The question is at which share of Ni replaced by Pt the mean nearest-neighbour distance of Ni (fcc) reaches 2.537 Å, within 0.020 Å. Calculations with PBEsol in VASP answer it. Calculations are available only at 0, 25, 50, 75 and 100 %, so the answer must be chosen from these settings.

The search begins at 50 % with a value of 2.604 Å. With the value above the target and no slope available from one run, a second run is made at 0 %, giving 2.448 Å. A linear estimate places the target at about 29 %. At 25 %, the nearest available setting, the result is 2.545 Å. With this result inside the tolerance, the search stops.